Which of 10 crystals of space group R3m that contain antimony has a c-axis lattice thermal conductivity at 300 K of 9.02 W/(m K), within 0.50 W/(m K)? The candidates are calculated one by one with PBEsol in the unnamed code. Values of the Debye temperature, known from earlier calculations, are tabulated below for all candidates.

```
candidate   elastic Debye temperature (K)
In7Sb6As                           198.02
Al7Sb6As                           290.81
Ga7Sb6As                           261.64
AlGa3InSb5                         238.92
AlGaIn2Sb4                         220.75
GaIn6Sb7                           199.68
Ga5Sb4As                           263.65
AlGa4Sb5                           260.64
B5SbAs3P                           658.05
Al7Sb3As4                          328.44
```

For crystals of space group R3m that contain antimony, earlier results indicate that the c-axis lattice thermal conductivity at 300 K is mostly higher where the Debye temperature is higher. The choice of the next candidate follows this.

1. For AlGa4Sb5, the first candidate, the calculated c-axis lattice thermal conductivity at 300 K is 21.76 W/(m K).
2. As the value exceeds the target, the next candidate is chosen with a lower Debye temperature. This is In7Sb6As (198.02 K), which yields 7.72 W/(m K).
3. A straight line through the last two results puts the target at a Debye temperature of about 203.82 K. Of those left, GaIn6Sb7 comes nearest (199.68 K), and it gives 8.13 W/(m K).
4. The result lies below the target. Moving to a higher Debye temperature, the next candidate is AlGaIn2Sb4, at 220.75 K, and it gives 8.98 W/(m K).

This crystal is therefore the one sought, and the search ends.